The aim is to find the strain along [010] under uniaxial stress at which YAl2N3 (Cmc2_1) attains an effective hole mass of 1.34 mₑ (tolerance 0.01 mₑ). Calculations with PBE in VASP are used to answer this. The crystal structures had been relaxed beforehand with PBEsol. Calculations are available only at the following settings: -2, -1, 0, +1 and +2 %.

A first calculation is made at 0 %, with the result 1.28 mₑ. The first value lies below the target. To determine which way to proceed, a second calculation is made at −2 %, giving 1.23 mₑ. On a linear estimate from the last two runs, about +2.4 % is required. The run at +2 %, closest to this, gives 1.43 mₑ. With the target bracketed by 0 % and +2 %, a setting in between, +1 %, is chosen. The result is 1.34 mₑ. With this result inside the tolerance, the search stops.

All runs are summarised in the following table in chronological order.

| strain (%) | hole mass (mₑ) |
|---|---|
| 0 | 1.28 |
| −2 | 1.23 |
| 2 | 1.43 |
| 1 | 1.34 |